Goal: find, among 10 crystals that contain lithium, a crystal whose minimum direct gap is within 0.200 eV of 2.549 eV. The minimum direct gap of each candidate is calculated separately with r2SCAN in VASP. All calculations used structures relaxed beforehand with PBEsol. The mean atomic mass of each candidate is known in advance:

<table>
<tr><th>candidate</th><th>structure</th><th>mean atomic mass (u)</th></tr>
<tr><td>LiZr2SbO6</td><td>C2/m</td><td>40.71</td></tr>
<tr><td>LiNbAlSbO6</td><td>Pm</td><td>34.46</td></tr>
<tr><td>LiAgSb2O6</td><td>R32</td><td>45.43</td></tr>
<tr><td>Li2TiWO6</td><td>P4/m</td><td>34.16</td></tr>
<tr><td>LiLaW2Se8</td><td>I-4</td><td>95.44</td></tr>
<tr><td>Li4PbN2</td><td>I4_1/amd</td><td>37.57</td></tr>
<tr><td>Li2Si2O5</td><td>Ccc2</td><td>16.67</td></tr>
<tr><td>Li2SeC2SN2</td><td>Pm</td><td>22.12</td></tr>
<tr><td>Li6MgCl8</td><td>Fm-3m</td><td>23.30</td></tr>
<tr><td>LiNbO3</td><td>cubic perovskite</td><td>29.57</td></tr>
</table>

Within crystals that contain lithium, earlier results link a higher mean atomic mass to a smaller minimum direct gap in most cases. Candidates are chosen with this in mind.

Candidate 1, Li2SeC2SN2, yields 4.532 eV.

The result exceeds the target. Moving to a higher mean atomic mass, we take LiZr2SbO6 (40.71 u), which gives 2.758 eV.

A straight line through the last two results puts the target at a mean atomic mass of about 42.90 u. Of the remaining crystals, LiAgSb2O6 comes nearest (45.43 u) and gives 0.340 eV.

After three runs, the search ends without a match. The results and the guiding rule place the required mean atomic mass between 40.71 u and 45.43 u, but no untried candidate falls in that interval. The nearest value came from LiZr2SbO6, with 2.758 eV.